# Searching crystals that contain zirconium for a target formation energy

The aim is to find, among 17 crystals that contain zirconium, a crystal whose formation energy is -1.22 eV/atom within 0.10 eV/atom. We use PBE in VASP and calculate one candidate at a time.

For each candidate the volume per atom is already known from earlier calculations:

```
candidate     structure  volume per atom (Å³)
ZrTiSi2            Cmmm                 16.39
Zr4Hf3Pb           Pmm2                 23.18
Zr2Hf2Cr3Fe5   P6_3/mmc                 14.50
BaCaZr2O6          Cmmm                 14.47
ZrAl2Pb            Pmm2                 21.37
ZrHfPb2O6          P4mm                 14.73
ZrHf2TiO8            P2                 13.64
Zr2NbCN2           P3m1                 11.91
LiYZrHfO6           I-4                 12.99
ZrSi               Cmmm                 18.21
Sr2ZrHfO6          Amm2                 14.40
Zr2Mo              Fmmm                 20.36
KScZr2O6           Amm2                 14.43
ZrCoP              Pnma                 13.96
ZrHfS4             Imma                 23.63
Ba2SrZr3O9         Amm2                 14.94
ZrRh          CsCl type                 17.91
```

The choice is guided by a trend seen in earlier results for crystals that contain zirconium: a larger volume per atom mostly means a higher formation energy.

Our first choice is Zr4Hf3Pb, with a result of -0.02 eV/atom.

We need a lower value, so we choose Zr2Mo with its smaller volume per atom of 20.36 Å³. It gives 0.07 eV/atom.

This goes against the rule of thumb, since Zr2Mo moved away from the target. The volume per atom is clearly not the only factor, and the search goes on. Since the value is too high, we move to ZrTiSi2, which has a smaller volume per atom (16.39 Å³). The result is -0.51 eV/atom.

Too high, so we pick a smaller volume per atom. For Zr2Hf2Cr3Fe5, with 14.50 Å³, we get -0.21 eV/atom.

With Zr2Hf2Cr3Fe5, we moved away from the target, which the rule of thumb did not predict. The volume per atom alone does not decide the outcome. The search continues. We need a lower value, so we choose LiYZrHfO6 with its smaller volume per atom of 12.99 Å³. It gives -3.16 eV/atom.

Linear estimation from the last two results points to a volume per atom of about 13.98 Å³. Next is ZrCoP, closest at 13.96 Å³, giving -1.18 eV/atom.

The search ends here, since this crystal is the one sought.